**Strain along [0001] under uniaxial stress required for a target transverse strain in ZnS (R3m)**

For ZnS (R3m), runs with r2SCAN in VASP were used to locate the strain along [0001] under uniaxial stress that gives a transverse strain of -0.179 % ± 0.040 %. The search is restricted to the computed settings, namely -1.5, -0.75, +0.75 and +1.5 %.

The search begins at -1.5 %, where the result is 0.357 %. As a crystal that is stretched in one direction usually shrinks across it, and the value obtained so far was too high, the search continued with -0.75 %. The result was 0.187 %. A linear estimate from the last two results places the target near +0.86 %. The closest setting, +0.75 %, gives -0.184 %. With this result the target of -0.179 % is met within the tolerance, and the search ends.

The table below summarises the runs described above, listed in the sequence in which they were made.

```
strain (%),transverse strain (%)
-1.5,0.357
-0.75,0.187
0.75,-0.184
```